# Selection of a crystal with a given surface energy from films that contain manganese

The question is which of 11 films that contain manganese has a surface energy equal to 2.1 J/m² to within 0.1 J/m². Candidates are calculated one after another with PET-OMat-S, using UPET.

The mean nearest-neighbour distance of each candidate, known from earlier calculations, is listed below.

| candidate | crystal structure | film | mean nearest-neighbour distance (Å) |
|---|---|---|---|
| MnFe2Co2(001) | C2/m | 9.1 Å | 2.421 |
| Mn2RuGe(100) | Ama2 | 6.1 Å | 2.511 |
| MnCu(11-20) | R-3m | 5.1 Å | 2.494 |
| MnCoPd2(110) | Pmmm | 4.4 Å | 2.551 |
| CeMn2Ge2(100) | I4/mmm | 7.9 Å | 2.544 |
| Mn2InB2(100) | Cmmm | 7.2 Å | 2.071 |
| MnAl(101) | P4/mmm | 12.8 Å | 2.604 |
| MnIrSi(010) | Pnma | 3.9 Å | 2.433 |
| MnFe2Ni(110) | Pmmm | 4.1 Å | 2.408 |
| Mn4Cu(10-11) | R-3m | 6.4 Å | 2.357 |
| LaMn2Si2(101) | I4/mmm | 7.5 Å | 2.454 |

Earlier results for films that contain manganese show that those with a larger mean nearest-neighbour distance mostly have a lower surface energy. This guides the choice of candidates.

Candidate 1: MnAl(101). Calculated surface energy: 1.7 J/m². The value is too low. LaMn2Si2(101), with its smaller mean nearest-neighbour distance of 2.454 Å, is calculated next and yields 1.5 J/m². The outcome for LaMn2Si2(101) does not follow the rule of thumb, so mean nearest-neighbour distance cannot be the only relevant quantity. The search continues with the remaining candidates. Since the value falls short of the target, the search moves to a smaller mean nearest-neighbour distance. MnFe2Ni(110), at 2.408 Å, gives 2.3 J/m². From a linear estimate, the target corresponds to a mean nearest-neighbour distance near 2.419 Å. MnFe2Co2(001), with 2.421 Å, is the nearest remaining choice and gives 2.7 J/m². MnFe2Co2(001) moves the result in the wrong direction. The rule based on mean nearest-neighbour distance does not hold in this case, and the search is continued. Since the value exceeds the target, the search moves to a larger mean nearest-neighbour distance. MnIrSi(010), at 2.433 Å, gives 2.1 J/m². The result agrees with the target of 2.1 J/m² within the tolerance. This crystal is therefore the one sought, found after five runs.